## Finding the share of Se replaced by Te at which MgSe (rock salt) reaches a target Debye temperature

Calculations at the HSE12 level in the unnamed code were used to locate the share of Se replaced by Te at which MgSe (rock salt) attains a Debye temperature of 319.84 K, to within 5.00 K. Runs can be carried out only at 0, 16.7, 66.7, 83.3 and 100 %, with no intermediate settings.

Starting at 16.7 %, we obtain 373.51 K. As the value exceeds the target and one run alone gives no indication of direction, we tried 83.3 % next and obtained 306.34 K. According to a linear estimate from the last two runs, the target is reached at about 70 %. At 66.7 %, the closest available setting, we find 319.49 K. The target is met at 66.7 %, where we obtain 319.49 K, after a total of three runs.

The following table gathers the complete set of runs from the preceding discussion, ordered as they were made.

```
share replaced (%)  elastic Debye temperature (K)
16.7                                       373.51
83.3                                       306.34
66.7                                       319.49
```